To identify which of 13 films that contain selenium reaches a work function of 4.70 eV within 0.04 eV, the work function is calculated candidate by candidate with PBEsol as implemented in Quantum ESPRESSO 7.5. The mean nearest-neighbour distance of each candidate, known from earlier calculations, is listed in the following table.

```
candidate	crystal structure	film	mean nearest-neighbour distance (Å)
PdSe2(100)	Pa-3	12.4 Å	2.46
Pb4SeS3(11-20)	R-3m	6.3 Å	2.78
VSe(10-10)	NiAs type	12.7 Å	2.50
TiSe(10-10)	NiAs type	8.7 Å	2.48
Sb4Te3Se3(010)	C2/m	6.2 Å	2.75
SnPb2Te2Se(11-20)	P-3m1	6.6 Å	3.01
InMo3Se3(0001)	P6_3/m	11.2 Å	2.64
TlNi2Se2(101)	I4/mmm	11.0 Å	2.42
Mn2SeS(11-20)	P3m1	6.0 Å	2.33
Cr3Te2Se(10-10)	–	10 Å, Se at the surface	2.71
TlCu2Se2(101)	I4/mmm	3.7 Å	2.46
LaSe(110)	rock salt	10.6 Å	2.95
Ge5Se2O8(100)	–	11 Å, Se at the surface	1.97
```

Among films that contain selenium, a larger mean nearest-neighbour distance has been found in earlier results to go mostly with a smaller work function, and the selection was guided accordingly. Calculation of Cr3Te2Se(10-10) as the first candidate yields 4.61 eV. The value is too low, and InMo3Se3(0001), having a smaller mean nearest-neighbour distance of 2.64 Å, is therefore examined. It gives 4.54 eV. Contrary to expectation, the calculation of InMo3Se3(0001) moves the result away from the target. The mean nearest-neighbour distance is thus not all that counts, and the search is continued. To raise the result, a crystal with a smaller mean nearest-neighbour distance is selected: VSe(10-10) (2.50 Å). Its calculation yields 4.58 eV. The last two results, joined by a straight line, indicate a mean nearest-neighbour distance of approximately 2.08 Å. The candidate closest to this, Ge5Se2O8(100) (1.97 Å), gives 4.67 eV. The target of 4.70 eV is reached within the tolerance, and the search was completed after four runs with this crystal.